Goal: find which of 10 crystals that contain indium has a formation energy of -1.7039 eV/atom, within 0.0500 eV/atom. We calculate the formation energy one candidate at a time with PET-MAD-S 1.6+D3(BJ) in UPET.

The table lists the mean nearest-neighbour distance of every candidate, taken from earlier calculations.

| candidate | structure | mean nearest-neighbour distance (Å) |
|---|---|---|
| InS | R3m | 2.5213 |
| Ga7InSb8 | P3m1 | 2.6535 |
| GaInHgTe4 | Aem2 | 2.6941 |
| In4SeS3 | P3m1 | 2.5522 |
| Y2AlGa2InN6 | P1 | 1.9852 |
| InAuF4 | Cmmm | 2.1299 |
| InH4NF4 | I4/mcm | 1.5359 |
| In3AsP2 | Imm2 | 2.5571 |
| ScGaInN3 | Imm2 | 2.1528 |
| In8Te3Se3S2 | Pm | 2.6427 |

Within crystals that contain indium, earlier results show that a larger mean nearest-neighbour distance mostly means a higher formation energy. The search relies on this rule for these crystals only.

We begin the search at ScGaInN3, which yields -0.8054 eV/atom.

Above target, so a smaller mean nearest-neighbour distance is next: InH4NF4 (1.5359 Å) gives -1.6714 eV/atom.

This is the crystal we want, and the search ends.